Using GPAW with PW91, we determined which biaxial strain in its plane brings the minimum direct gap of InTe (single layer) to 1.17 eV, allowing a deviation of 0.03 eV. Runs are available at -1, 0, +1 and +2 % and at no other settings.

The first run, at 0 %, gives 1.44 eV. Since the first value is above the target and its dependence on the setting is not yet known, a second run at +1 % was made. The result is 1.26 eV.

The last step went in the right direction but not far enough, so the next run was made further on, at +2 %. It gives 1.11 eV. Although the target of 1.17 eV is bracketed by the results for the adjacent settings +1 % and +2 %, both lie outside the tolerance. Of the two, +2 % gives the closer value, 1.11 eV. Linear interpolation suggests that the target would be reached at roughly +1.6 %.